# Which share of Ge replaced by Si gives the wanted density for Ti2WGe6 (C222)

Question: at which share of Ge replaced by Si does the density of Ti2WGe6 (C222) come to 8.59 g/cm³, within 0.10 g/cm³? I answer it with r2SCAN calculations in VASP. I have no settings other than 0, 33.3, 50, 83.3 and 100 % to work with.

I start at 33.3 %. It gives 7.77 g/cm³. Too low, direction unknown. I try 50 % and get 7.36 g/cm³. Further from the target than before. I switch sides and run 0 %, which gives 8.54 g/cm³. This result is within the tolerance, so no further runs are needed.